Finding the right share of Se replaced by S for a chosen band gap in ZrHf2Se6 (single layer)

At which share of Se replaced by S does the band gap of ZrHf2Se6 (single layer) reach 0.594 eV, within 0.030 eV? Calculations with PBEsol in the unnamed plane-wave code can answer this. Runs were possible at a fixed set of settings only. These were 0, 33.3, 50, 83.3 and 100 %.

At 100 %, the calculation gives 1.066 eV.

A value that is too high at an end of the range leaves just one direction to go. So the search moves to 83.3 %. This run gives 0.928 eV.

Draw a straight line through the last two points. It reaches the target near 43 %. At 50 %, the nearest option, the result is 0.687 eV.

A linear estimate from the last two results points to about 37 %. We run the closest setting, 33.3 %, and get 0.580 eV.

The target is reached, and the search ends after four runs.